For GaBN2 (P3m1), we want a band gap of 3.351 eV (within 0.003 eV) and ask which biaxial strain in the (0001) plane gives it. Calculations with PBEsol in Quantum ESPRESSO were used to find out. The runs were limited to -2, -1, 0, +1 and +2 %, so no other settings were available to us.

The first run, at 0 %, gives 3.291 eV. That falls short of the target. To find out which direction helps, we made a second run at +2 % and got 3.349 eV. That is within the tolerance, so the search stops here.